We look among 14 films that contain oxygen for one with an ionisation energy of 5.40 eV, within 0.07 eV. The candidates are calculated one after the other with BLYP, using VASP 6.6.1. The calculations use structures that had previously been relaxed with PBEsol. Previous calculations provide the band gap of each candidate, and the table below gathers them together.

\begin{tabular}{lrrr}
\hline
candidate & crystal structure & film & band gap (eV) \\
\hline
MgTiO3(0001) & R-3 & 9.2 Å & 3.620 \\
ZrHfO4(010) & Pc & 10.1 Å & 3.450 \\
ZrO2(010) & Pnma & 8.0 Å & 4.571 \\
HfSiO4(010) & Cmmm & 9.8 Å & 1.081 \\
BiAsO4(001) & I4\_1/a & 11.6 Å & 2.617 \\
InCu3O2(0001) & R-3m & 13.0 Å & 0.441 \\
La2MgTiO6(010) & P2\_1/c & 11.1 Å & 2.911 \\
Ta2O5(010) & Cmmm & 19.5 Å & 0.964 \\
HfO2(100) & – & 7 Å, O at the surface & 3.648 \\
ZrGeO4(001) & I4\_1/a & 7.9 Å & 3.898 \\
BiVO4(001) & I4\_1/a & 11.6 Å & 2.137 \\
ZrTiO4(100) & I-4m2 & 7.8 Å & 3.009 \\
AlInCdO4(11-20) & R3m & 8.3 Å & 1.324 \\
YNbO4(001) & P2/c & 10.5 Å & 3.501 \\
\hline
\end{tabular}

Among films that contain oxygen, a larger band gap has mostly gone together with a higher ionisation energy in earlier results, and this is used to choose among the candidates.

First, ZrTiO4(100) is calculated, giving 6.63 eV. As the result lies above the target, the next choice is AlInCdO4(11-20), with a smaller band gap of 1.324 eV. It gives 5.75 eV. Assuming a straight line through the last two results gives an estimated band gap of 0.654 eV. Of the candidates still open, InCu3O2(0001), with 0.441 eV, is closest. It gives 4.14 eV. From the last two results, a straight line suggests a band gap of about 1.132 eV. The remaining candidate closest to this is HfSiO4(010) (1.081 eV), giving 6.65 eV. The last two results, taken on a straight line, point to a band gap of about 0.762 eV. We therefore take Ta2O5(010), whose band gap of 0.964 eV is nearest, and obtain 5.43 eV. The result fits the target, so this is the crystal in question. In all, five runs were made.